### Tuning the lattice parameter b of Mn2Fe3Ni7 (Fmmm) by share of Ni replaced by Ag

I sought the share of Ni replaced by Ag at which the lattice parameter b of Mn2Fe3Ni7 (Fmmm) comes to 6.8690 Å with a tolerance of 0.0100 Å, running r2SCAN calculations in the unnamed code at several settings. Calculations are available only at the following settings: 0, 4.76, 7.14 and 14.29 %.

A first calculation at 14.29 % yields 6.9533 Å. I began at one end of the range of settings, and the result there was too high. All remaining candidates lie on the opposite side, so the second run uses 7.14 %. It gives 6.8740 Å. The result falls within the tolerance, and two runs were enough to reach it.